The aim is to find the pressure at which the effective hole mass of W3MoS8 (P-6m2) reaches 0.52 mₑ, to within 0.01 mₑ. Calculations with PBE+D3(BJ) in VASP 6.6.1 are used for this. Only the following settings can be calculated: 0, 1.5, 3 and 6 GPa.

The search starts at 0 GPa, which gives 0.67 mₑ. An extreme setting was tried first and gave too high a value. The remaining options all lie on one side, so 1.5 GPa comes next: 0.62 mₑ.

The last step went the right way but not far enough, so the next run is at 3 GPa. It gives 0.58 mₑ. From the last two runs, a linear estimate places the target at roughly 5.2 GPa. The run at 6 GPa, the nearest setting, yields 0.52 mₑ. That is close enough to 0.52 mₑ, and the search finishes here.